At which strain along [110] under uniaxial stress does the electronic permittivity of TeO2 (P4_12_12) reach 6.27, within 0.01? We answer this with PBEsol calculations in VASP. Settings available for runs: -3.6, -2.4, -1.2 and 0 %. Intermediate values are not covered.

The first run, at -2.4 %, gives 6.23. This falls short of the target. A run at -1.2 % is needed to see which way to go, and it yields 6.19. A straight line through the two latest runs hits the target near -3.6 %, so the next run is at -3.6 %. It gives 6.27. This meets the target of 6.27 within tolerance, and the search ends after three runs in total.

The runs discussed on this page are summarised in the table below, in the order they were made.

```
strain (%)  electronic relative permittivity
-2.4                                    6.23
-1.2                                    6.19
-3.6                                    6.27
```